Search among crystals that contain cadmium for a wanted band gap

Here the question is which of 12 crystals that contain cadmium reaches a band gap of 3.41 eV within 0.10 eV, answered by calculating one candidate at a time with HSE06@PBE in GPAW. Prior to computing the properties, each structure was relaxed with PBEsol.

The mean atomic mass is already known for every candidate and is listed below.

```
candidate,mean atomic mass (u)
Zn5CdTe5S (P3m1),92.45
Mg4CdHgAs4 (Pm),70.99
ZnBeCdSe3 (P3m1),70.62
HfCdB2O6 (R-3),40.85
Ta2Cd2O7 (Fd-3m),63.52
Mg5Cd3S8 (P222),44.70
CdCO3 (Pnma),34.48
Ta2ZnCdO7 (Imma),59.24
MgZn2CdSe4 (Pm),72.92
Cd5PbSe3S3 (Cm),91.86
ZnCd7S8 (P3m1),69.30
CaMg3CdO5 (Imm2),30.54
```

Since, for crystals that contain cadmium, a higher mean atomic mass has mostly been found together with a smaller band gap, this trend served as a guide for the choice.

First in line is ZnBeCdSe3, yielding 2.09 eV. Since the value falls short, a candidate with a lower mean atomic mass comes next. That is Ta2ZnCdO7 (59.24 u), which gives 3.43 eV. Because this result lies within the tolerance, this crystal is the one sought, identified after two runs.